At which strain along [001] under uniaxial stress does the volume per atom of YIr2Si2 (P4/nmm) reach 16.27 Å³, within 0.01 Å³? Calculations with PBEsol in VASP answer this. No setting other than -2.4, -1.2, 0, +1.2 and +2.4 % can be run.

Starting at 0 %, we obtain 16.38 Å³. With the value too high and given that stretching a crystal usually gives it more volume, the search continues at -2.4 %: 16.27 Å³. With 16.27 Å³ at -2.4 %, the target of 16.27 Å³ is met after two runs.